We want to find the biaxial strain in the (0001) plane at which TiTaC2 (R-3m) has a volume per atom of 10.231 Å³, to within 0.040 Å³. The calculations are done with PBEsol in VASP. In this protocol, the allowed settings are fixed to -3, -1.5, 0, +1.5 and +3 %. Intermediate settings cannot be run.

The starting point is 0 %, with a result of 10.463 Å³.

Known from physics: stretching a crystal usually gives it more volume. With the current value too high, the search moves to −1.5 % and obtains 10.248 Å³. Since this value is within the tolerance, we stop here, after two runs.